Using PBE in the unnamed code, the density was computed candidate by candidate to find, among 11 crystals of space group P2_1/c, one at 6.7 g/cm³ within 0.3 g/cm³.

The table below gives the known mean atomic mass of each candidate.

```
candidate  mean atomic mass (u)
SnO2                         50
Ta2F                        127
Na                           23
PN                           22
CdSe4                        86
CuO                          40
P                            31
ZrO2                         41
AlAs4                        65
C2S3                         24
HfO2                         70
```

The selection relied on a trend observed earlier for crystals of space group P2_1/c: where the mean atomic mass was higher, the density was mostly higher as well.

The first candidate was Na, with a calculated density of 1.0 g/cm³.

As the result was too low, HfO2 followed, with a higher mean atomic mass of 70 u. It gave 9.8 g/cm³.

A linear estimate based on the last two results gave a mean atomic mass of about 53 u. The candidate SnO2, with 50 u, was closest and resulted in 6.6 g/cm³.

The calculation for SnO2 gave 6.6 g/cm³, which met the target of 6.7 g/cm³. In total, three runs were needed.